Goal: find, among 12 sodium-doped crystals that contain nitrogen, one with a substitution energy of 2.85 eV (±0.30 eV). Each candidate is calculated in turn with r2SCAN in VASP.

Each candidate's change in volume per atom, from earlier calculations:

| candidate | crystal structure | defect | change in volume (%) |
|---|---|---|---|
| Si2N2O | Cmc2_1 | Na-doped, cell of 30 atoms | 1.6 |
| ZrHfN2 | P-6m2 | Na-doped, cell of 36 atoms | 0.3 |
| Hf2TaNbN4 | P-6m2 | Na-doped, cell of 32 atoms | -0.3 |
| TaNbVN3 | P3m1 | Na-doped, cell of 24 atoms | -0.1 |
| KNO3 | R3m | Na-doped, cell of 35 atoms | -3.0 |
| HfTiN2 | P4/mmm | Na-doped, cell of 32 atoms | -0.3 |
| TiN | rock salt | Na-doped, cell of 54 atoms | 0.4 |
| ZrHfCN | P3m1 | Na-doped, cell of 36 atoms | 0.6 |
| AlN | wurtzite | Na-doped, cell of 48 atoms | 1.9 |
| HfMoN2 | P-6m2 | Na-doped, cell of 36 atoms | -0.6 |
| HfTi2N3 | P-3m1 | Na-doped, cell of 24 atoms | -0.6 |
| HfTi3C3N | R3m | Na-doped, cell of 32 atoms | -0.3 |

For sodium-doped crystals that contain nitrogen, previous calculations show change in volume per atom and substitution energy mostly rising together: a larger change in volume per atom, a higher substitution energy. The choice follows from that.

The first candidate is Na-doped Hf2TaNbN4, with a substitution energy of 1.15 eV. Too low. A larger change in volume per atom should help, so the next candidate is Na-doped TiN, with a change in volume per atom of 0.4 %. It gives 2.79 eV. That is the one, so no further candidates need to be checked.